The target is a minimum direct gap of 6.55 eV, within 0.07 eV. The candidates are 12 crystals that contain aluminium. One candidate at a time is calculated with rSCAN in GPAW. Relaxation of the structures was done separately, with r2SCAN. The table gives the known mean atomic mass for every candidate.

| candidate | mean atomic mass (u) |
|---|---|
| Al3BP2N2 (P-4m2) | 22.71 |
| Al2GaAs3 (P3m1) | 58.08 |
| SrTiAl2O6 (R32) | 28.54 |
| AlN (rock salt) | 20.49 |
| Sc2AlInN4 (P3m1) | 35.97 |
| Al3InO6 (Pm) | 29.18 |
| Al2GaInSb4 (P3m1) | 90.69 |
| GaAlAs2 (Pmc2_1) | 61.64 |
| Al2GaInP4 (P3m1) | 45.30 |
| AlGa2In3P6 (Pm) | 58.06 |
| AlSb (zinc blende) | 74.37 |
| Al5As3P2 (Imm2) | 42.16 |

Among crystals that contain aluminium, a higher mean atomic mass mostly goes with a smaller minimum direct gap. This rule comes from earlier results. It is used to pick the next candidate. For AlSb, the first candidate, the minimum direct gap is 1.99 eV. The value is too low. The search moves to a lower mean atomic mass. For AlN, with 20.49 u, the result is 6.54 eV. This is the crystal sought. The search stops after two runs.